### Volume per atom of Ga5In3Te3Se5 (P3m1) as a function of biaxial strain in the (11-20) plane

This section determines, by PBE+D3(BJ) calculations in VASP, the biaxial strain in the (11-20) plane that brings the volume per atom of Ga5In3Te3Se5 (P3m1) to 28.23 Å³ within 0.05 Å³. Runs can be performed at -0.8, 0, +0.8 and +1.6 %, and at no other setting.

Run 1: at -0.8 %, result 27.88 Å³.

The setting 0 % is chosen next, since the value so far is too low and stretching a crystal usually gives it more volume. The calculation at 0 % gives 28.21 Å³.

The result lies within the tolerance, so the search ends here.